**Picking one of the crystals that contain yttrium by its longitudinal speed of sound**

To find which of 12 crystals that contain yttrium had a longitudinal speed of sound of 3.4 km/s (tolerance 0.2 km/s), I calculated the longitudinal speed of sound candidate by candidate using UPET with PET-OMAD-S. The volume per atom of each candidate was already known from earlier calculations:

| candidate | volume per atom (Å³) |
|---|---|
| RbYS2 (R-3m) | 26.4 |
| YRu2P2 (I4/mmm) | 15.2 |
| Y4MgZnSe8 (F-43m) | 26.8 |
| YRu2Ge2 (I4/mmm) | 17.3 |
| YInN2 (P2_1/m) | 13.5 |
| Y6ScGaN8 (C2/m) | 13.3 |
| Y3ZnTl2 (P-3m1) | 24.7 |
| Y2AgAu (Heusler) | 22.5 |
| YScAlN3 (C2/m) | 11.5 |
| YMg2B6 (R-3m) | 10.4 |
| YSn3 (Cu3Au type) | 25.1 |
| Y3Sc2InAs6 (P3m1) | 22.3 |

Earlier results for crystals that contain yttrium showed that those with a larger volume per atom mostly had a lower longitudinal speed of sound, so I used that to guide the choice.

The first candidate was Y2AgAu, and its longitudinal speed of sound came out as 3.7 km/s.

That was too high, so I took a crystal with a larger volume per atom next: Y3ZnTl2, with a volume per atom of 24.7 Å³. It gave 3.3 km/s.

Since that was close enough to 3.4 km/s, this crystal was the one sought.